**Matching a required density within a set of crystals of three elements**

Which of 9 crystals of three elements has a density of 11.0 g/cm³, within 0.2 g/cm³? Candidates were calculated one at a time using SevenNet-0 in SevenNet.

The table below gives the known mean atomic mass for every candidate.

| candidate | structure | mean atomic mass (u) |
|---|---|---|
| Al2PBr | Pmn2_1 | 41 |
| MgTi2O5 | Cmcm | 25 |
| HfSnO4 | P2_1/m | 60 |
| CsCdCl3 | cubic perovskite | 70 |
| LiTlF4 | R-3m | 48 |
| BaGe2O5 | P-1 | 45 |
| MgZn2O3 | Cm | 34 |
| CdPb3S4 | R-3m | 108 |
| Ni2Rh3Ru | C2/m | 88 |

Previous results for crystals of three elements had shown that a higher mean atomic mass was mostly accompanied by a higher density, and the next pick was based on this. MgZn2O3 was calculated first. Its density came out at 4.6 g/cm³. Since the value fell short of the target, Ni2Rh3Ru was chosen for its higher mean atomic mass of 88 u. The result was 11.1 g/cm³. This crystal satisfied the criterion, and the search was closed.